**Selecting among films with (11-20) faces by electron affinity**

The search asks which of 11 films with (11-20) faces has an electron affinity of 2.767 eV, within 0.090 eV. The electron affinity is calculated with HSEsol in VASP, one candidate at a time. The geometries come from an earlier relaxation with PBEsol and were kept as they were for the present calculations. For each candidate, the band gap is already available from earlier calculations and is collected in the table that follows.

<table>
<tr><th>candidate</th><th>crystal structure</th><th>film</th><th>band gap (eV)</th></tr>
<tr><td>Pb5Te4Se(11-20)</td><td>R-3m</td><td>9.0 Å</td><td>1.3</td></tr>
<tr><td>Al2InP3(11-20)</td><td>P3m1</td><td>5.9 Å</td><td>1.2</td></tr>
<tr><td>SiC(11-20)</td><td>wurtzite</td><td>10.8 Å, H-capped</td><td>3.6</td></tr>
<tr><td>BiSb(11-20)</td><td>R3m</td><td>13.3 Å</td><td>0.4</td></tr>
<tr><td>Mg3P2(11-20)</td><td>P-3m1</td><td>6.2 Å</td><td>1.3</td></tr>
<tr><td>Y2ScAlO6(11-20)</td><td>–</td><td>8 Å, O at the surface</td><td>5.2</td></tr>
<tr><td>Si3Sn(11-20)</td><td>R3m</td><td>4.0 Å, H-capped</td><td>2.7</td></tr>
<tr><td>Cd3Ge5Pb2N10(11-20)</td><td>–</td><td>8 Å, Pb at the surface</td><td>1.4</td></tr>
<tr><td>VInC2(11-20)</td><td>R3m</td><td>6.8 Å</td><td>0.9</td></tr>
<tr><td>Cd2HgTe2Se(11-20)</td><td>P3m1</td><td>6.8 Å</td><td>1.9</td></tr>
<tr><td>KNaI2(11-20)</td><td>R-3m</td><td>9.4 Å</td><td>4.4</td></tr>
</table>

Among films with (11-20) faces, earlier results indicate that a larger band gap mostly goes with a smaller electron affinity, so the search was steered by the band gap of each candidate. Calculating BiSb(11-20) first yields an electron affinity of 4.296 eV. Being above the target, this calls for a larger band gap. The next candidate is therefore SiC(11-20), whose band gap of 3.6 eV leads to 2.052 eV. Drawing a straight line through the two most recent results places the target near a band gap of 2.6 eV. The nearest remaining candidate is Si3Sn(11-20) (2.7 eV), which yields 2.807 eV. That result matches the target of 2.767 eV, so this crystal is the one that was sought.